# Finding the strain along [0001] under uniaxial stress that gives Al5BN6 (R3) the mean nearest-neighbour distance I want

The question is at which strain along [0001] under uniaxial stress the mean nearest-neighbour distance of Al5BN6 (R3) reaches 1.7526 Å, within 0.0009 Å, and PET-MAD-S 1.6+D3(BJ) calculations in UPET are used to find it. Only -1.2, 0, +1.2 and +2.4 % are available as settings for the runs.

The first run, at 0 %, gives 1.7551 Å. The value so far is too high, and since stretching a crystal usually moves its atoms apart, the next setting to try is -1.2 %, which gives 1.7507 Å. Both -1.2 % and 0 % were run, and the target of 1.7526 Å sits between their results, but neither is close enough to count. Of the two, -1.2 % is closer at 1.7507 Å. Drawing a straight line between the two results gives an estimate of about -0.7 %.